## Adjustment of biaxial strain in the (100) plane toward a set density for Si5GeSn2 (Pm)

The aim was to find the biaxial strain in the (100) plane at which the density of Si5GeSn2 (Pm) reached 3.75 g/cm³, within 0.01 g/cm³. Calculations with r2SCAN in GPAW 26.7.0 were used. Runs were possible only at 0, +1.5, +3 and +4.5 %.

The first run, at +1.5 %, gave 3.83 g/cm³.

The last value came out too high. As stretching a crystal usually lowers its density, the appropriate side was clear, and +3 % produced 3.75 g/cm³.

As this lay within the tolerance, the search stopped here, having used two runs.